## Screening crystals of space group P4/mmm that contain oxygen for a target Debye temperature

Which of 12 crystals of space group P4/mmm that contain oxygen has a Debye temperature of 293 K, to within 8 K? The Debye temperature is calculated with CHGNet 0.3.0 in the chgnet package, one candidate at a time. Each candidate's mean atomic mass is available in advance, and the values are set out below.

```
candidate   mean atomic mass (u)
Re2MoO9                    51.03
SrCoCO2                    38.11
La2TiFeO6                  47.75
MoTeO6                     39.94
CaCoCO2                    28.60
Ba2TaFeO6                  60.74
BaCoCO2                    48.05
Ba2BiSbO6                  70.14
MoTe2O9                    41.26
La2ScAlO6                  44.58
KLaSn2O6                   51.14
Sr3Zr2HfO9                 51.19
```

Previous results for crystals of space group P4/mmm that contain oxygen suggest that a higher mean atomic mass generally accompanies a lower Debye temperature. The choice of candidate is guided by this.

Take Ba2TaFeO6 first. Its calculated Debye temperature is 415 K.

Since the value is too high, we choose Ba2BiSbO6, with a higher mean atomic mass of 70.14 u, and obtain 295 K.

So this is the crystal we were seeking, and no further candidates need be examined.